At what pressure does the lattice parameter a of Ga2GeTe4 (R-3m) reach 3.872 Å, within 0.005 Å? We answer this with calculations using rev-vdW-DF2 in VASP 6.6.1. Only the following settings are available for runs: 0, 1.5, 3 and 4.5 GPa.

The run at 0 GPa comes first and gives 3.974 Å.

Our current result is too high. We know that pressure usually shortens the lattice parameters, and this tells us to move to 1.5 GPa. There the value is 3.939 Å.

From a straight line through the last two points we estimate 4.4 GPa. The closest setting available is 4.5 GPa, giving 3.875 Å.

The value falls within the tolerance, so no further runs are needed. In all, the search took three runs.

The runs discussed so far are summarised below, in the sequence in which they were performed.

```
pressure (GPa)	a (Å)
0	3.974
1.5	3.939
4.5	3.875
```